# Adjustment of strain along [001] under uniaxial stress to reach a target transverse strain in Sc2Ni2Sn (P4/mbm)

Calculations with PET-OMAD-S in UPET 0.3.1 are used to find the strain along [001] under uniaxial stress at which the transverse strain of Sc2Ni2Sn (P4/mbm) comes to -0.506 %, to within 0.050 %. Calculations are available only at -1.5, -0.75, +0.75 and +1.5 %.

The search begins at -0.75 %, where the result is 0.262 %.

Because a crystal that is stretched in one direction usually shrinks across it, a value that is too high points to +1.5 % as the next setting. This run gives -0.518 %.

The value is thus close enough to the target of -0.506 %, and the search concludes.